AlGa5InSb7 (R3m): adjusting biaxial strain in the (10-10) plane to obtain a required density

The density of AlGa5InSb7 (R3m) is to be brought to 5.285 g/cm³, within 0.009 g/cm³, by adjusting the biaxial strain in the (10-10) plane. All runs use PET-MAD-S 1.6 in UPET. Results can be obtained at 0, +0.8, +1.6 and +2.4 %. Intermediate or additional settings are not available.

The search begins at 0 %, which gives 5.338 g/cm³. At this stage the result is too high. It is known that stretching a crystal usually lowers its density. The search therefore moves to +0.8 %, where the value is 5.281 g/cm³. The target is thereby reached within the tolerance, which ends the search after a total of two runs. Interpolation between the calculated points gives about +0.744 % for a value of exactly 5.285 g/cm³.